At what biaxial strain in the (0001) plane does the band gap of Sn4Se3S5 (R3m) come to 0.423 eV, within 0.020 eV? Calculations with LDA in VASP 6.6.1 answer this. The computed data cover only the settings -1.6, -0.8, 0, +0.8 and +1.6 %.

The search starts at 0 %, with 0.359 eV. The value is too low, and one run does not show which way to go, so -0.8 % is tried next: 0.275 eV.

A straight line through the last two runs reaches the target at about +0.61 %, and the nearest available setting, +0.8 %, gives 0.435 eV. The result matches the target of 0.423 eV within the tolerance, so the search ends after three runs.

The table below gives every run in sequence.

```
strain (%)  band gap (eV)
0                   0.359
-0.8                0.275
0.8                 0.435
```